Which of these 13 crystals of two elements has a volume per atom of 11.5 Å³, within 0.2 Å³? The volume per atom is calculated with EAM in LAMMPS, one candidate at a time. The mean atomic mass is already known for every candidate and is listed below.

| candidate | structure | mean atomic mass (u) |
|---|---|---|
| FePd4 | R-3m | 96.3 |
| PdPt5 | P-6m2 | 180.3 |
| Cu2Au | cubic Laves | 108.0 |
| Cu3Pd | Pmmm | 74.3 |
| ReW3 | Pm-3n | 184.4 |
| Ni3Pd | Fm-3m | 70.6 |
| Al5Ni | R-3c | 32.3 |
| Fe3Co | P4/mmm | 56.6 |
| TiAu8 | I4/mmm | 180.4 |
| ZrFe2 | cubic Laves | 67.6 |
| Mg2Pb | CdI2 type | 85.3 |
| Ta2W | Fmmm | 181.9 |
| Ni2Pd | CdI2 type | 74.6 |

In earlier results for crystals of two elements, the ones with a higher mean atomic mass have mostly had a larger volume per atom too. We use this to pick the next candidate.

The first candidate is Ta2W, with a volume per atom of 17.2 Å³. The result is above the target, so the next candidate should have a lower mean atomic mass. FePd4, with 96.3 u, comes out at 14.2 Å³. That is too high, so next comes a crystal with a lower mean atomic mass: Fe3Co, at 56.6 u. It gives 11.5 Å³. That fits, so the search stops with this crystal.